This memo records a search for the pressure at which Ga6InAs7 (R3m) reaches a lattice parameter a of 3.998 Å, give or take 0.007 Å. All runs use MACE-MPA-0 in MACE 0.3.16. For this check, calculations are possible at 0, 2, 4, 6 and 8 GPa only, and I cannot add intermediate settings.

A first calculation at 0 GPa yields 4.105 Å. It is known that pressure usually shortens the lattice parameters. The value I have is too high, so I stepped to 4 GPa on the appropriate side and obtained 4.027 Å. A linear estimate from the last two points puts the target near 5.5 GPa. I ran the closest setting, 6 GPa, and got 3.995 Å. The result is within tolerance of the target, so no further runs are needed. Total: three runs.

The table below lists every run described above, in the order I made them.

| pressure (GPa) | a (Å) |
|---|---|
| 0 | 4.105 |
| 4 | 4.027 |
| 6 | 3.995 |